The search described here concerns the uniaxial strain along z at which the pressure of GaN (zinc blende) attains 4.9 GPa, allowing a deviation of 0.2 GPa. It relies on calculations with PBE, run in the unnamed plane-wave code. For this purpose, computations are limited to the values -3, -2.5, -2, -1.5, -1, -0.5, +0.5, +1, +2, +2.5 and +3 %.

The search begins at -1.5 %, where the result is 2.7 GPa. The result so far is too low. The relation that stretching a crystal lowers the pressure in it determines the side on which the search continues, and the calculation at -2.5 % yields 4.6 GPa. The direction of the last step was correct, but its size was insufficient, so a run at -3 %, beyond the previous setting, follows. It gives 5.5 GPa. The search ends without a setting that meets the tolerance. The target of 4.9 GPa falls between the values obtained for -3 % and -2.5 %, two neighbouring settings, and the nearer result is that of -2.5 %, namely 4.6 GPa. Interpolating linearly between them gives an estimate of about -2.67 %.

For reference, the runs are tabulated below in the order of their execution.

| strain (%) | pressure (GPa) |
|---|---|
| -1.5 | 2.7 |
| -2.5 | 4.6 |
| -3 | 5.5 |